### Which pressure gives AlB7P8 (Pmm2) the wanted lattice parameter b

The lattice parameter b of AlB7P8 (Pmm2) depends on the pressure. Which pressure gives 14.11 Å, within 0.07 Å? r2SCAN+D3(BJ) calculations in VASP are used to find out. Runs are available only at 0, 1, 2 and 4 GPa.

The first run is at 2 GPa. It gives 13.72 Å. The value so far is too low. Since pressure usually shortens the lattice parameters, the next setting is 0 GPa. It gives 14.56 Å. A linear estimate from the last two runs puts the target at about 1.1 GPa. The next run is at 1 GPa, the nearest setting. Result: 14.08 Å. This is within the tolerance. The search ends.